# Locating a crystal with a chosen longitudinal speed of sound among crystals that contain nickel

We searched 12 crystals that contain nickel for a longitudinal speed of sound of 4.16 km/s (within 0.05 km/s). The longitudinal speed of sound of each candidate was computed in turn with EAM in LAMMPS. The mean nearest-neighbour distance of each candidate is known from earlier calculations and is listed below.

```
candidate  structure  mean nearest-neighbour distance (Å)
Fe4Ni5Pt        P2/m                                2.489
NiAg3          P-6m2                                2.739
NiAg          P4/mmm                                2.731
Fe2Ni3Pd3         Pm                                2.556
Ni3Pd           Imm2                                2.545
Fe2Ni5          R-3m                                2.454
Co3NiCu2          Cm                                2.497
FeNiCuPd        Pmm2                                2.554
Co2NiPd         Pmmm                                2.521
FeCoNi2         R-3m                                2.504
CoNiCu2         R-3m                                2.520
Fe5Ni2Pt3     P4/mmm                                2.525
```

Among crystals that contain nickel, a larger mean nearest-neighbour distance has mostly gone together with a lower longitudinal speed of sound in earlier results. This trend guides which candidate we try next. We begin with FeCoNi2, whose longitudinal speed of sound comes out at 5.29 km/s. Being above the target, this calls for a candidate with a larger mean nearest-neighbour distance. NiAg3 (P-6m2), at 2.739 Å, gives 3.95 km/s. A straight line through the last two results puts the target at a mean nearest-neighbour distance of about 2.702 Å. Of the candidates left, NiAg comes nearest, with 2.731 Å, and it gives 4.32 km/s. At this point the search ends without a match. Going by the results so far and the rule that guided the search, the crystal we are looking for should have a mean nearest-neighbour distance between 2.731 Å and 2.739 Å, yet none of the untried candidates falls in that range. The closest we came was NiAg, with 4.32 km/s.